At which biaxial strain in the (001) plane does the density of AgCl (rock salt) come to 6.00 g/cm³, within 0.01 g/cm³? Calculations with LDA in SIESTA answer this. Keep in mind that calculations are possible at -1, 0, +1 and +2 % only.

The search begins at +1 %, which gives 6.07 g/cm³. So far the result is too high, and it is known that stretching a crystal usually lowers its density. The search therefore continues with +2 % and obtains 6.00 g/cm³. This result lies within the tolerance, and the search ends here.